A target transverse speed of sound among crystals that contain mercury

Which of 12 crystals that contain mercury reaches a transverse speed of sound of 2.306 km/s, within 0.040 km/s? We answer this with PET-MAD-S 1.6+D3(BJ) in UPET, calculating one candidate at a time. The table below lists the mean atomic mass of each candidate, which is already known.

| candidate | mean atomic mass (u) |
|---|---|
| Cu2HgSiS4 (I-42m) | 61 |
| Zn2Hg2SeS3 (R3m) | 88 |
| Ga2HgS4 (Aem2) | 67 |
| ZnHgS2 (P-4m2) | 83 |
| Zn4HgSe2S3 (R3m) | 72 |
| Hg7Se2S5 (I-4m2) | 123 |
| Zn2BeHg3Se6 (Cm) | 101 |
| MgHgS2 (P-4m2) | 72 |
| Hg3SeS2 (R3) | 124 |
| HgSe (zinc blende) | 140 |
| Cd4HgTe3Se2 (R3m) | 119 |
| Zn2Cd3HgSe6 (P3m1) | 95 |

In earlier results, crystals that contain mercury whose mean atomic mass is higher mostly show a transverse speed of sound that is lower. The choice of candidates relies on this. Zn2Cd3HgSe6 comes first and gives a transverse speed of sound of 1.705 km/s. The result falls short of the target. We pick Cu2HgSiS4, with a lower mean atomic mass of 61 u, and obtain 2.284 km/s. This crystal reaches the target of 2.306 km/s within the tolerance, and the search stops.